# Looking through crystals of space group C2/m for a set value of density of states near the Fermi level

Runs with r2SCAN in VASP 6.6.1 are made on 9 crystals of space group C2/m, one candidate at a time, to find one with a density of states near the Fermi level of 0.302 states/eV per atom to within 0.020 states/eV per atom. These runs used structures relaxed previously with rev-vdW-DF2. For guidance, the known mean atomic mass of each candidate:

```
candidate  mean atomic mass (u)
CuI2                      105.8
CuBr2                      74.5
PdSb2S6                    60.3
CrPTe3                     93.2
CrPS3                      35.8
B2AsN                      27.6
CrPSe3                     64.0
Ta2PdS6                    73.4
B2SbN                      39.3
```

Among crystals of space group C2/m, a higher mean atomic mass has mostly gone with a higher density of states near the Fermi level in earlier results. The search uses this as a guide.

A first run on CuBr2 returns a density of states near the Fermi level of 0.690 states/eV per atom. That is too high, so a crystal with a lower mean atomic mass is next: CrPS3, whose mean atomic mass is 35.8 u. It gives 0.311 states/eV per atom. That is the one. Two runs in all.